My goal was to find, among 15 crystals that contain nickel, one whose volume per atom comes to 10.41 Å³ within 0.30 Å³. I ran LDA calculations in VASP for one candidate at a time.

The mean atomic mass is already known for every candidate, and I list it below.

| candidate | structure | mean atomic mass (u) |
|---|---|---|
| TiNi | P4/mmm | 53.3 |
| Ni2H | CdI2 type | 39.5 |
| AlNi | CsCl type | 42.8 |
| NiSi | P2_13 | 43.4 |
| NiS | NiAs type | 45.4 |
| Ni2P | P-62m | 49.5 |
| NiO2 | R-3m | 30.2 |
| LaNiC2 | Amm2 | 55.4 |
| Ni3Si | Cu3Au type | 51.0 |
| ZnNi | CsCl type | 62.0 |
| Al3Ni5 | Cmmm | 46.8 |
| NiHg4 | Im-3m | 172.2 |
| YNi2P2 | I4/mmm | 53.6 |
| CaNi2 | cubic Laves | 52.5 |
| LaNi2Ge2 | I4/mmm | 80.3 |

From what we already know about crystals that contain nickel, a larger volume per atom usually comes with a higher mean atomic mass. That guided the next pick.

The first candidate was TiNi. Its volume per atom is 12.52 Å³. That was too high. I tried NiO2 next, with a mean atomic mass of 30.2 u, which is lower, and found 10.19 Å³. So this is the crystal I was looking for, and I stopped after two runs.